Matching a target minimum direct gap within crystals that contain gallium

This section searches 9 crystals that contain gallium for a minimum direct gap of 1.616 eV, with a tolerance of 0.060 eV. The minimum direct gap is calculated for each candidate in turn, with r2SCAN in the unnamed code.

The table below lists the mean nearest-neighbour distance of every candidate, taken from earlier calculations.

| candidate | mean nearest-neighbour distance (Å) |
|---|---|
| GaN (zinc blende) | 1.9476 |
| Ga2InP3 (C222) | 2.4009 |
| ScGa2InO6 (Imm2) | 1.9761 |
| AlGa3P4 (P3m1) | 2.3614 |
| Ga3In2N5 (I-4m2) | 2.0019 |
| NbGaO4 (Cmmm) | 1.9774 |
| Al2GaInN4 (Pm) | 1.9261 |
| GaInSiGeO7 (P1) | 1.7433 |
| GaBiO3 (Pcca) | 1.9171 |

Among crystals that contain gallium, a larger mean nearest-neighbour distance has mostly gone with a smaller minimum direct gap in earlier results, and the search uses this as a guide. First, AlGa3P4 is calculated. Its minimum direct gap is 1.889 eV. Since the value is too high, the search turns to a larger mean nearest-neighbour distance, choosing Ga2InP3 (2.4009 Å). It gives 1.584 eV. Since the value is within the tolerance, this crystal is the answer, and no further crystals need to be checked.